Calculations with HSE06 in VASP 6.6.1, one candidate at a time, look for an electron affinity of 4.571 eV within 0.060 eV among 10 films with (110) faces. Structures were relaxed beforehand with PBEsol. Earlier calculations give the band gap of each candidate:

```
candidate,crystal structure,film,band gap (eV)
NaLiCl2(110),P4/mmm,5.4 Å,6.6
ZrPtGe(110),half-Heusler,10.8 Å,0.4
Ca2ZnN2(110),I4/mmm,10.0 Å,1.9
Ga2SbP(110),–,"8 Å, Sb at the surface",0.7
BeSe(110),zinc blende,7.3 Å,3.5
Mg5Zn5Te6Se4(110),–,"11 Å, Se at the surface",2.6
BeSnSb2(110),–,"11 Å, Sb at the surface",0.3
Sc2AlGaN4(110),P4/mmm,10.8 Å,1.5
InSb(110),zinc blende,9.2 Å,1.4
LiAlH4(110),P-43m,5.7 Å,5.8
```

Earlier results for films with (110) faces show that a larger band gap mostly goes with a smaller electron affinity. This guides the choice of candidates. First candidate: Ga2SbP(110), 3.712 eV. Since the result falls short, the next pick has a smaller band gap: BeSnSb2(110) at 0.3 eV, yielding 4.529 eV. Close enough to 4.571 eV, so this is the crystal sought.